**Adjusting strain along [010] under uniaxial stress to reach a set transverse strain for TaSeN (P2_1/c)**

This section looks for the strain along [010] under uniaxial stress at which the transverse strain of TaSeN (P2_1/c) is −0.280 %, within 0.060 %. All runs use PBEsol in VASP 6.6.1. Calculations can be carried out only at the following settings: -1.6, -0.8, +0.8 and +1.6 %.

The search starts at +1.6 %, which gives −0.479 %. Because a crystal that is stretched in one direction usually shrinks across it, a value that is too low indicates which side to search next. The choice is −0.8 %, giving 0.302 %.

Using a straight line through the last two runs, the estimate is about +0.99 %. The nearest setting, +0.8 %, yields −0.257 %. Here the result falls within the tolerance, which concludes the search.

All runs described above are listed below in the order in which they were made.

| strain (%) | transverse strain (%) |
|---|---|
| 1.6 | −0.479 |
| −0.8 | 0.302 |
| 0.8 | −0.257 |